Which of the crystals that contain phosphorus has the wanted bulk modulus

The question was which of 10 crystals that contain phosphorus had a bulk modulus of 63.68 GPa, within 3.00 GPa. We calculated the bulk modulus one candidate at a time, with PBE in the unnamed code.

We started from earlier results. The table gives the mean nearest-neighbour distance for each candidate.

| candidate | structure | mean nearest-neighbour distance (Å) |
|---|---|---|
| Ga2SbP | Pmc2_1 | 2.466 |
| Zn2Ge2As3P | C2 | 2.415 |
| Al6Sb2As3P | P3m1 | 2.642 |
| B4SbAs2P | Pmm2 | 2.045 |
| InP | rock salt | 2.769 |
| TaPO4 | Cmcm | 1.641 |
| AlGa3B2P6 | Cm | 2.143 |
| Cd3Sb2P4 | P-43m | 2.704 |
| Ga2AsP | R3m | 2.416 |
| GaB5P6 | P31m | 2.007 |

Earlier results for crystals that contain phosphorus showed a pattern. Those with a larger mean nearest-neighbour distance mostly had a lower bulk modulus. This guided the choice. The first candidate was Ga2SbP. Its bulk modulus came out as 56.75 GPa. This was too low. We picked Zn2Ge2As3P, with a smaller mean nearest-neighbour distance of 2.415 Å. The result was 62.98 GPa. This was the one. It met the target of 63.68 GPa, and the search ended after two runs.